For ZnS (P6_3mc), the biaxial strain in the (10-10) plane is sought at which the volume per atom comes to 19.083 Å³ within 0.050 Å³. The runs use r2SCAN in VASP. Calculations are available only at the following settings: -2, -1, 0, +1 and +2 %.

At 0 %, the first run yields 19.553 Å³. Because stretching a crystal usually gives it more volume and the value so far is too high, -1 % is the setting to try next. It gives 19.318 Å³.

The last two runs, joined by a straight line, meet the target at about -2.0 %. The run at -2 %, the nearest available, gives 19.089 Å³. The value falls inside the tolerance around the target, 19.083 Å³, and the search ends.